**Search over share of Ir replaced by Ru for a chosen mean nearest-neighbour distance of Ir (fcc)**

The mean nearest-neighbour distance of Ir (fcc) was to be brought to 2.7078 Å, within 0.0020 Å, by choosing the share of Ir replaced by Ru. Each run used PBE in SIESTA. Runs were possible only at 0, 25, 50, 75 and 100 %.

At 100 %, the first run gave 2.7021 Å.

Since the opening run sat at the edge of the available settings and came out too low, only one direction was left to search. 75 % followed and returned 2.7070 Å. As this lay within the tolerance, the search stopped here, having used two runs.